## Tuning the volume per atom of Li8PtO6 (R-3) by pressure

Find the pressure at which Li8PtO6 (R-3) has a volume per atom of 7.74 Å³, within 0.03 Å³. The runs use PBEsol in VASP. Runs are possible only at 0, 2.5, 5 and 10 GPa.

Start at 0 GPa: the result is 8.40 Å³.

The value is too high. We know that pressure lowers the volume per atom, so 2.5 GPa is the setting to try, and it yields 8.21 Å³.

The last two runs, joined by a straight line, meet the target at about 8.7 GPa. At 10 GPa, the nearest setting, the result is 7.75 Å³.

This is within the tolerance, and the search stops here, after three runs.